### Density across crystals that contain magnesium and the search for a target value

The question here is which of 10 crystals that contain magnesium has a density of 4.98 g/cm³, within 0.07 g/cm³. The density is calculated with PBE in Quantum ESPRESSO 7.5, one candidate at a time.

The table below gives the known mean atomic mass of each candidate.

```
candidate,structure,mean atomic mass (u)
MgZn5O6,P3m1,37.3
MgZn3Cd2O6,Cm,45.1
Mg2ZnCu3,R-3m,50.8
Mg2ZrSnO6,P4/mmm,35.5
MgZnSi2N4,Pc,25.2
MgTlH3,cubic perovskite,46.3
CaMgTeSe,R3m,67.7
MgVO3,cubic perovskite,24.6
NaMgBO3,C2/c,17.7
BaMgTeO,R3m,76.3
```

In earlier results for crystals that contain magnesium, the ones with a higher mean atomic mass were mostly also the ones with a higher density, and that guided the order of the search.

1. The first calculation, for MgVO3, gave 3.89 g/cm³.
2. That is too low, so the next candidate has a higher mean atomic mass: MgTlH3, with 46.3 u. It gave 5.84 g/cm³.
3. A straight line through the last two results puts the target at a mean atomic mass of about 36.7 u. Of the candidates left, MgZn5O6 comes nearest, at 37.3 u, and it gave 5.03 g/cm³.

That matches the target of 4.98 g/cm³ within the tolerance, so this is the crystal I was looking for. It took three runs to find it.